### Finding the biaxial strain in the (0001) plane that gives Co3Rh3Ru2 (P3m1) a target density

At which biaxial strain in the (0001) plane does the density of Co3Rh3Ru2 (P3m1) reach 11.09 g/cm³, within 0.02 g/cm³? Answered by PBEsol calculations in VASP. The settings are limited to 0, +1, +2 and +3 %.

At 0 % the result is 11.40 g/cm³.

The value is too high. Since stretching a crystal usually lowers its density, the next setting is +1 %, which gives 11.24 g/cm³.

The last two points, joined by a straight line, give about +1.9 %. Closest available is +2 %, giving 11.09 g/cm³.

That meets the target of 11.09 g/cm³ within tolerance after three runs. Search complete.

The runs described above are listed below in the order they were made.

| strain (%) | density (g/cm³) |
|---|---|
| 0 | 11.40 |
| 1 | 11.24 |
| 2 | 11.09 |